# The strain along [001] under uniaxial stress that gives Mg2Si (antifluorite) a chosen mean nearest-neighbour distance

The question here is at which strain along [001] under uniaxial stress the mean nearest-neighbour distance of Mg2Si (antifluorite) reaches 2.7292 Å, within 0.0010 Å. It is answered with PBEsol calculations in GPAW. Calculations for this entry are available only at -1.5, 0, +1.5 and +3 %.

The opening run is made at 0 % and comes out at 2.7378 Å. So far the result is too high. It is known that stretching a crystal usually moves its atoms apart, so -1.5 % is the natural next step, and it gives 2.7291 Å. This meets the target of 2.7292 Å within the tolerance, and the search is complete. Between the runs, the value should pass through exactly 2.7292 Å at about -1.48 %.